# Finding the pressure that gives Ni5AuSn6 (R-3) a chosen density

Using PET-OMat-S in UPET 0.3.1, I searched for the pressure at which Ni5AuSn6 (R-3) has a density of 9.798 g/cm³, with a tolerance of 0.050 g/cm³. For this part of the report, the only settings that could be modelled were 0, 4, 8 and 12 GPa.

The first run, at 0 GPa, gives 9.043 g/cm³. It is known that pressure raises the density. As the result up to this point was too low, this pointed towards 8 GPa, which gave 9.645 g/cm³. Moving in the same direction but further, to 12 GPa, gives 9.903 g/cm³. The search found no setting within the tolerance. The results for 8 GPa and 12 GPa, which are neighbours, lie on either side of the target of 9.798 g/cm³. Of these, 12 GPa is closer, with 9.903 g/cm³. By linear interpolation, the target would be reached at about 10.4 GPa.